For NaBr (rock salt), the aim is a band gap of 5.203 eV within 0.002 eV. The biaxial strain in the (111) plane is varied, and each setting is calculated with HSE06 in Quantum ESPRESSO 7.5. Before these calculations, all structures were relaxed with PBE. Only the settings -1.5, -0.75, 0, +0.75 and +1.5 % were available for the runs.

Starting at 0 %, we obtain 5.198 eV.

Because the value lies below the target and the direction is not yet known, we add a run at -0.75 %. It yields 5.204 eV.

This is within the tolerance, so -0.75 % is the answer, with a value of 5.204 eV.